The target is an in-plane stress of 1.99 GPa for Mn2Al (I4/mmm), within 0.50 GPa, and the setting to find is the biaxial strain in the (110) plane. The runs used PBEsol in CP2K. Runs are possible only at -1, -0.5, +0.5 and +1 %.

The first setting is -0.5 %. The result is -2.34 GPa. The value so far is too low. Since more stretching needs more tensile stress, the next run was +1 %, which gave 4.30 GPa. From a straight line through the last two points, the target falls at about +0.48 %. At +0.5 %, the nearest setting, the result is 2.22 GPa. The result is within the tolerance. The search is finished after three runs.